### What thickness of a film with (11-20) faces brings the ionisation energy of VAlC2 (R3m) to a target value

To find the thickness of a film with (11-20) faces at which the ionisation energy of VAlC2 (R3m) comes to 4.450 eV (within 0.030 eV), I ran PBEsol calculations in GPAW 26.7.0. The available runs are at 4.9, 6.5, 8.1 and 9.8 Å, and computing at any other setting was not possible.

The first run, at 9.8 Å, gives 4.619 eV. With the first run at the end of the range already too high, the search could only move one way. Running 6.5 Å gave 4.450 eV. That matches 4.450 eV within tolerance, so the search is done.